# Solution: the pressure needed for a given lattice parameter c of V2TeI2O (P4mm)

Problem: find the pressure for which the lattice parameter c of V2TeI2O (P4mm) is 8.70 Å, within 0.04 Å. Method: calculations with rev-vdW-DF2, carried out in VASP. Calculations can only be carried out at the following settings: 0, 2, 4 and 8 GPa.

A first run is made at 0 GPa, and it gives 9.00 Å. The value so far is too high. Since pressure usually shortens the lattice parameters, the next setting to try is 2 GPa, which gives 8.69 Å. The search is therefore complete after two runs, with the result within the tolerance.